**A crystal with the wanted volume per atom, picked from crystals that contain scandium**

Looking for a volume per atom of 26.94 Å³ within 0.80 Å³ among 12 crystals that contain scandium, calculating one candidate at a time with rev-vdW-DF2 in CP2K 2026.2. For guidance, the mean atomic mass of each candidate, already known:

```
candidate            mean atomic mass (u)
YSc2Al2N5 (C2/m)                       30
K2ScTlCl6 (P4/mmm)                     54
Sc2GeTe2Se2 (Imm2)                     82
ScP (rock salt)                        38
CsRbScTlCl6 (F-43m)                    68
Sc2Te2Se (R-3m)                        85
Sc2Se3 (Pnma)                          65
ScZnInO4 (R3m)                         41
Sc3TlC (Pm-3m)                         70
Sc2AlAg (F-43m)                        56
Sc3GeSbSe7 (P3m1)                      74
ScN (P6_3/mmc)                         29
```

For crystals that contain scandium, past results show mean atomic mass and volume per atom mostly rising together: a higher mean atomic mass, a larger volume per atom. That steers the search.

We started with Sc3GeSbSe7. Its volume per atom comes out at 24.96 Å³. Too low, so we chose Sc2GeTe2Se2, with a higher mean atomic mass of 82 u. It gives 26.71 Å³. This one fits 26.94 Å³ within the tolerance, so the search ends here after two runs.